### Finding the biaxial strain in the (010) plane that gives TiVP2 (Imm2) a chosen volume per atom

The question is this. At what biaxial strain in the (010) plane does the volume per atom of TiVP2 (Imm2) reach 13.78 Å³, within 0.02 Å³? We answer it with LDA calculations in SIESTA 5.4.2. The available settings are 0, +0.8, +1.6 and +2.4 %. No others can be run.

At +1.6 %, the starting point, the value is 13.99 Å³. The result so far is too high. Physics gives a guide here: stretching a crystal usually gives it more volume. Following it, we choose +0.8 % and obtain 13.88 Å³. A straight line through the last two runs reaches the target at about +0.07 %. The nearest setting available is 0 %. It gives 13.77 Å³. This meets the target of 13.78 Å³. We stop here.